At what share of Mg replaced by Li is the lattice parameter a of Mg5ZnO6 (Amm2) equal to 4.167 Å, within 0.002 Å? We answer with r2SCAN runs in the unnamed plane-wave code. We may compute the crystal at 0, 3.33, 5 and 10 % and at no other setting.

At 0 %, the first run gives 4.211 Å.

Too high already at the end setting: this leaves only the settings on one side. Trying 5 % next gives 4.188 Å.

The last two runs, joined by a straight line, meet the target at about 9.6 %. At 10 %, the nearest setting, the result is 4.168 Å.

This is within the tolerance, and the search stops here, after three runs.